### Bi3SbTe6 (R3m): setting the volume per atom with the biaxial strain in the (0001) plane

We want to find the biaxial strain in the (0001) plane at which Bi3SbTe6 (R3m) has a volume per atom of 33.20 Å³, give or take 0.06 Å³. To find it, we run MACE-MPA-0+D3(BJ) calculations in MACE 0.3.16. The available settings are limited to -2, -1, 0, +1 and +2 %.

The first run, at −2 %, gives 32.72 Å³.

Our current value is too low, and stretching a crystal usually gives it more volume. The search therefore moves to −1 %, which gives 33.02 Å³.

A linear estimate from the last two runs points to about −0.4 %. The nearest setting we can use is 0 %, and it gives 33.30 Å³.

The target of 33.20 Å³ sits between the results for −1 % and 0 %, two neighbouring settings, but neither comes within the tolerance. The search therefore ends with no setting found. The closer result belongs to 0 % at 33.30 Å³, and a straight line between the two gives about −0.4 % as the point where the target would be met.